Pressure as a route to a target Fermi velocity in ErGa3 (Cu3Au type)

For ErGa3 (Cu3Au type), we seek the pressure at which the Fermi velocity comes to 1.57 ×10⁵ m/s within 0.01 ×10⁵ m/s, using r2SCAN calculations in VASP 6.6.1. The crystal structures had been relaxed beforehand with PBEsol. Calculations are available only at 0, 5, 10 and 15 GPa, so the answer must be chosen from these settings.

A first calculation at 0 GPa yields 1.71 ×10⁵ m/s. The opening run, at the outermost setting, returned a value that is too high. The remaining candidates all lie on one side of it, so 10 GPa follows, with a result of 1.60 ×10⁵ m/s. A straight line through the last two runs reaches the target near 12.7 GPa. The nearest available setting, 15 GPa, gives 1.57 ×10⁵ m/s. This agrees with the target of 1.57 ×10⁵ m/s within the tolerance, so the search ends after three runs.